Choosing among crystals that contain yttrium to match a set formation energy

The question here is which of 9 crystals that contain yttrium has a formation energy of -0.8971 eV/atom, to within 0.0900 eV/atom. We calculate the formation energy for one candidate at a time with PBEsol in VASP.

The table below lists the mean nearest-neighbour distance for each candidate, taken from earlier calculations.

\begin{tabular}{lrr}
\hline
candidate & structure & mean nearest-neighbour distance (Å) \\
\hline
LuYO3 & I4/mcm & 2.161 \\
LaYIn2O6 & P3m1 & 2.263 \\
YGaO3 & cubic perovskite & 2.053 \\
LuYGa2In4 & Pmm2 & 3.086 \\
YNbO4 & P-4m2 & 2.088 \\
LaY3N4 & Pm-3m & 2.483 \\
Y4S3O3 & Pm & 2.362 \\
YSc2TiO6 & P4/mmm & 2.138 \\
YScAl2N4 & P-42m & 1.997 \\
\hline
\end{tabular}

Among crystals that contain yttrium, a larger mean nearest-neighbour distance has mostly gone with a higher formation energy in earlier results. We use this to choose the next candidate. The search begins with YGaO3, giving -2.5744 eV/atom. The result is too low. Choosing a larger mean nearest-neighbour distance, we take LaY3N4, whose mean nearest-neighbour distance is 2.483 Å, and get -1.6985 eV/atom. Since the value is too low, a crystal with a larger mean nearest-neighbour distance comes next. That is LuYGa2In4, at 3.086 Å, and it yields -0.4545 eV/atom. The search has ended without a match. Going by the results so far and the rule that guided the search, the crystal we are after should have a mean nearest-neighbour distance between 2.483 Å and 3.086 Å, but none of the untried candidates falls in that range. The nearest result was for LuYGa2In4, at -0.4545 eV/atom.